## Tuning of W3Mo (Fm-3m) toward a target mean nearest-neighbour distance by means of the biaxial strain in the (001) plane

The aim is to identify the biaxial strain in the (001) plane for which the mean nearest-neighbour distance of W3Mo (Fm-3m) equals 2.729 Å to within 0.002 Å. This is addressed by calculations with LAMMPS 22 Jul 2025 at the EAM level. Only the settings -2, -1, 0, +1 and +2 % could be sampled in the runs.

At 0 %, a value of 2.743 Å is obtained. Because stretching a crystal usually moves its atoms apart, and the current value is too high, the search was moved to -2 %. There, 2.722 Å was obtained. A linear estimate from the last two runs places the target at about -1.3 %. The calculation is therefore performed at -1 %, the closest available setting, and yields 2.733 Å. The results for -2 % and -1 %, two adjacent settings, lie on either side of 2.729 Å, and both lie outside the tolerance. -1 % gives the closest value, 2.733 Å. A linear estimate between the two results places the target at about -1.4 %.